Which share of Mo replaced by Na gives MoN (P6_3/mmc) a lattice parameter a of 2.8562 Å, within 0.0010 Å? We address this with PET-MAD-S 1.6 calculations in UPET. Calculations are available only at 0, 2.78, 6.25 and 25 %.

At 25 %, the first calculation yields 2.8727 Å.

At the edge of the available range, the first setting gives a value above the target. The search is thus restricted to one side. Setting 2.78 % is tried next and yields 2.8503 Å.

Fitting a straight line to the last two points gives roughly 8.6 %. The nearest setting we can use is 6.25 %. It returns 2.8567 Å.

The target, 2.8562 Å, is thus met within the tolerance. In total the search took three runs.